The task is to find the strain along [001] under uniaxial stress at which Na2SrGeS4 (I-42m) has a band gap of 2.982 eV, within 0.006 eV. The calculations use r2SCAN in VASP. Runs are possible only at -3, -1.5, 0, +1.5 and +3 %.

The first run is at 0 % and gives 2.951 eV. The value is below the target. With one point the direction is unknown. A second run at −1.5 % gives 2.982 eV. This meets the target of 2.982 eV. The search took two runs.